Search for a target volume per atom among crystals of space group P1 that contain ruthenium

The aim was to find which of 9 crystals of space group P1 that contain ruthenium has a volume per atom of 13.69 Å³, within 0.08 Å³. Candidates were calculated one after another using PBE in the unnamed code. The table below gives the known mean atomic mass for each candidate.

```
candidate       mean atomic mass (u)
Au6Ru3Os7                      176.0
Au2RhRu2                       139.8
Pt3RhRuOs11                    180.1
Cu5Au8Ru7                      130.0
Co8CuPd3Rh3Ru                   79.0
Cu5Rh8RuOs2                    101.4
Cu5AuRu2                        89.6
Cu5AgRhIr4Ru                   116.5
AgPd3Pt5Rh2Ru5                 132.1
```

For crystals of space group P1 that contain ruthenium, earlier results indicate that the volume per atom is mostly larger where the mean atomic mass is higher. The choice of candidates follows this trend.

The first calculation, for Cu5Au8Ru7, gave 15.19 Å³.

Since the value was above the target, we chose a crystal with a lower mean atomic mass. The choice was Cu5AuRu2, at 89.6 u, which gave 13.39 Å³.

A linear estimate based on the last two results points to a mean atomic mass of about 96.3 u. The next candidate was therefore Cu5Rh8RuOs2, at 101.4 u, which gave 13.52 Å³.

A straight line through the last two results puts the target at a mean atomic mass of about 116.8 u. Of the remaining candidates, Cu5AgRhIr4Ru comes nearest, at 116.5 u, and it gave 13.71 Å³.

It is therefore the crystal that was looked for. The search required four runs.